Using SevenNet-0 in SevenNet, the density of GeO2 (P3_221) is calculated at several values of the share of Ge replaced by Ti until it comes to 2.636 g/cm³, within 0.090 g/cm³. The available settings are 0, 33.3, 66.7 and 100 %. Runs at other values are not possible.

Starting at 33.3 %, the value comes out as 3.262 g/cm³. The result lies above the target. To find the direction, a second point is calculated at 66.7 %. It gives 2.654 g/cm³. The result falls within the tolerance. No further runs are needed.